### Selecting from crystals of space group Pmm2 that contain sulfur by formation energy

Which of 14 crystals of space group Pmm2 that contain sulfur has a formation energy of −0.63 eV/atom, within 0.04 eV/atom? We compute the formation energy one candidate at a time with PBE in Quantum ESPRESSO. Candidates and their mean atomic mass, known beforehand:

| candidate | mean atomic mass (u) |
|---|---|
| HgPbSeS | 129.7 |
| Cd8Te6SeS | 111.0 |
| NaInSO | 46.5 |
| Mg2Cd2Te2SeS | 80.0 |
| Zn2Cd2TeS3 | 72.4 |
| Ge3PbTe2SeS | 98.9 |
| MgZn2CdTeS3 | 61.4 |
| InCuSO | 56.6 |
| Hf2SN | 100.8 |
| CsYSO | 67.5 |
| ZrCrS2 | 51.8 |
| Ge2Pb2Te2SeS | 115.7 |
| Ge4Te2SeS | 82.1 |
| CdPbSeS | 107.7 |

The choice is guided by earlier results for crystals of space group Pmm2 that contain sulfur: where the mean atomic mass is higher, the formation energy is mostly higher. The search begins with MgZn2CdTeS3, at −0.80 eV/atom. Below the target, hence Zn2Cd2TeS3 next, whose mean atomic mass of 72.4 u is higher. Result: −0.61 eV/atom. This lies close enough to the target of −0.63 eV/atom, which makes this crystal the answer.